Which of 17 crystals that contain calcium has a Young's modulus of 61 GPa, within 6 GPa? I calculated the Young's modulus with PET-MAD-S 1.6 in UPET, one candidate at a time.

Here is the volume per atom of each candidate, as found in earlier calculations.

```
candidate    structure  volume per atom (Å³)
Ca2Mg4AsN3          Cm                  15.6
SrCaPt10        P6/mmm                  18.4
CaMgCuS3         P-62m                  20.7
CaSnSe2         P4/mmm                  26.8
CaLa2Se4         I-42d                  26.6
CaBe2N2          P-3m1                   9.1
Ca3Hf3Ge2C2      P-4m2                  19.5
Ca4TeSe3         Pm-3m                  27.8
Ca4S3O           Pm-3m                  21.3
CaZn2SbP          Pmmm                  22.7
Cs2CaZnBr6       Fm-3m                  33.1
Ca3AsBr3         Pm-3m                  29.7
CaCd2As2         P-3m1                  24.2
Ca4BrClF6           Pm                  17.4
Ca2AuN             R3m                  20.1
SrCaO2          P4/nmm                  15.6
Ca4Li2ZnCd        R-3m                  27.6
```

Among crystals that contain calcium, earlier results suggest that a larger volume per atom mostly goes with a lower Young's modulus. That gave me a way to choose.

1. First up is Ca4S3O, with a Young's modulus of 115 GPa.
2. The result is above the target, so I picked CaSnSe2, whose volume per atom is larger at 26.8 Å³. It gives 74 GPa.
3. The linear estimate from the last two results is a volume per atom of about 28.5 Å³. Ca4TeSe3, with 27.8 Å³, is nearest among those left and gives 80 GPa.
4. Against the rule of thumb, the result for Ca4TeSe3 drifted away from the target. The volume per atom alone does not decide, and I went on. Since the value is too high, I chose Ca3AsBr3, with a volume per atom of 29.7 Å³, which is larger. The result is 61 GPa.

That meets the target of 61 GPa, so this crystal is the one.